## Tuning the change in volume per atom of ZnS (zinc blende) by pressure

This search varies the pressure for ZnS (zinc blende). The target is a change in volume per atom of -3.358 %, give or take 0.400 %. The calculations use PBEsol+D3 in SIESTA 5.4.2. We can run at 3, 6, 9 and 12 GPa. No other settings are possible.

The first run, at 9 GPa, gives -8.447 %. Too low so far. To find the direction, we try 6 GPa. The result is -5.983 %.

By a linear estimate, the target lies at about 2.8 GPa. The next run is at 3 GPa, the nearest available setting. It yields -3.113 %. This falls within the tolerance of the target value, -3.358 %. The search ends after three runs.